This example searches 8 point defects in crystals that contain tungsten for a substitution energy of 3.94 eV, within 0.20 eV. Using the unnamed code with r2SCAN, we calculate the candidates one by one.

For each candidate, the change in volume per atom is known from earlier calculations:

| candidate | crystal structure | defect | change in volume (%) |
|---|---|---|---|
| WMo2C3 | P-6m2 | V-doped, cell of 24 atoms | -0.991 |
| WSi2 | I4/mmm | Ca-doped, cell of 27 atoms | 3.510 |
| Pt2WMo | Pmm2 | Pb-doped, cell of 32 atoms | 1.550 |
| TiW7 | P2/m | V-doped, cell of 32 atoms | -0.455 |
| Ta2RuW | P4/mmm | Hf-doped, cell of 32 atoms | 0.429 |
| Ti7WC4 | R3m | Cl-doped, cell of 24 atoms | 2.293 |
| Nb4WCN4 | P3m1 | F-doped, cell of 40 atoms | 0.328 |
| TaWC | P3m1 | Si-doped, cell of 27 atoms | 3.123 |

For point defects in crystals that contain tungsten, a larger change in volume per atom has mostly gone together with a higher substitution energy in earlier results. We use this to decide which candidate to try.

The search starts with Si-doped TaWC, which gives 3.62 eV. That is too low, so the next candidate should have a larger change in volume per atom: Ca-doped WSi2, at 3.510 %. It gives 3.83 eV. With this result the search ends: this crystal is the one that was looked for.